**Finding the isotropic strain at which Si (diamond) reaches a target volume per atom**

I ask at which isotropic strain the volume per atom of Si (diamond) reaches 19.7 Å³, within 0.1 Å³, and answer this with LDA calculations in the unnamed plane-wave code. For this question I was limited to -2, -0.5, 0, +2 and +3 %.

At +3 %, the first calculation yields 21.5 Å³.

At this point my result was too high. It is known that a stretched lattice has more volume per atom, so the next setting I chose was +2 %, and it yielded 20.9 Å³.

From a linear estimate based on the last two runs, I expect the target near 0.00 %. I run the closest available setting, 0 %, and obtain 19.7 Å³.

This matches the target of 19.7 Å³ within the tolerance, so I stopped the search after three runs.